Search over strain along [0001] under uniaxial stress for K3NaCr2O8 (P-3m1). Target mean nearest-neighbour distance: 1.936 Å within 0.001 Å. Each run is a SevenNet-l3i5 calculation in SevenNet. The choice is limited to -3, -2, -1 and 0 %. Runs at other settings are not possible.

Run 1, at −1 %: 1.942 Å. The value so far is too high. It is known that stretching a crystal usually moves its atoms apart. So the next setting is −3 %. It gives 1.931 Å. The last two points on a straight line give about −2.1 % for the target. The run goes to −2 %, the nearest option, and gives 1.936 Å. This is within the tolerance. The search ends here.